Task: find the biaxial strain in the (0001) plane at which the volume per atom of Fe2O3 (R-3c) reaches 10.50 Å³, within 0.03 Å³. Each run calculates the volume per atom with PBE in VASP. Calculations can be run at 0, +1.5, +3 and +4.5 % and at no other settings.

The first run, at 0 %, gives 10.17 Å³.

So far the value is too low. Given that stretching a crystal usually gives it more volume, +3 % is run next and produces 10.52 Å³.

The tolerance is met, which completes the search after two runs.